At what biaxial strain in its plane does the electron affinity of GaTe (single layer) come to 3.79 eV, within 0.01 eV? Calculations with rSCAN in GPAW provide the answer. All structures had first been relaxed using PBEsol. I could run the calculations only at the following settings: -1, 0, +1 and +2 %.

My first calculation was made at -1 % and gave 3.72 eV. Since the first result, taken at the outermost setting, was too low, only one direction was left to explore. The next run used 0 % and returned 3.75 eV.

According to a linear estimate, the target lies at about +1.3 %. The run at +1 %, as close to this as the settings allow, gave 3.79 eV. The result meets the target of 3.79 eV within the tolerance, which ended the search after three runs.